The target is a band gap of 2.631 eV, with a tolerance of 0.100 eV. The candidates are 11 crystals of three elements. The band gap comes from HSE06@PBE calculations in GPAW 26.7.0, one crystal at a time. Structures were relaxed beforehand with r2SCAN. For all candidates, the mean atomic mass is known in advance. It is listed here.

\begin{tabular}{lr}
\hline
candidate & mean atomic mass (u) \\
\hline
AlHO2 (Pa-3) & 15.00 \\
BaGe6N8 (Imm2) & 45.68 \\
MgCdSe2 (R3m) & 73.66 \\
CaTeO4 (Cmcm) & 38.61 \\
CaCN2 (R-3m) & 20.03 \\
SrZrO3 (P4mm) & 45.37 \\
B6P5N (Cm) & 19.48 \\
SiSn3O8 (Immm) & 42.68 \\
Ag4WO4 (I4/mmm) & 75.48 \\
Sn2SeS3 (R-3m) & 68.76 \\
AlInP2 (P3m1) & 50.94 \\
\hline
\end{tabular}

The choice is guided by earlier results for crystals of three elements. In these, a higher mean atomic mass mostly comes with a smaller band gap.

The first run is for AlHO2. Its band gap is 7.409 eV. The result is above the target. The next candidate should have a higher mean atomic mass. Ag4WO4, at 75.48 u, gives 1.173 eV. Linear estimate from the last two results: mean atomic mass of about 61.34 u. Nearest remaining candidate: Sn2SeS3, at 68.76 u. Result: 1.516 eV. By a straight line through the last two results, the target lies at a mean atomic mass of about 46.92 u. Among those not yet calculated, BaGe6N8 is closest, with 45.68 u. Its result is 4.215 eV. A linear estimate from the last two results gives a mean atomic mass of about 59.23 u. The closest remaining candidate is AlInP2, at 50.94 u. The result is 2.164 eV. This search ends with no crystal found. It used five runs. The wanted mean atomic mass is expected between 45.68 u and 50.94 u, based on the results and the search rule. The candidates not yet computed all fall outside that range. The best result is 2.164 eV, obtained for AlInP2.